### Worked example: the biaxial strain in the (001) plane at which Ge (diamond) reaches a given in-plane stress

The task is to find the biaxial strain in the (001) plane at which Ge (diamond) has an in-plane stress of 1.372 GPa, within 0.300 GPa. Each trial is a PBEsol calculation in GPAW 26.7.0. Only the settings -2.4, -1.2, +1.2 and +2.4 % can be computed. Intermediate values are not available.

We begin at +2.4 % and obtain 2.697 GPa. It is known that more stretching needs more tensile stress. With the present result too high, that points us towards +1.2 %, and the calculation there gives 1.430 GPa. This meets the target of 1.372 GPa within the tolerance, and the search ends after two runs.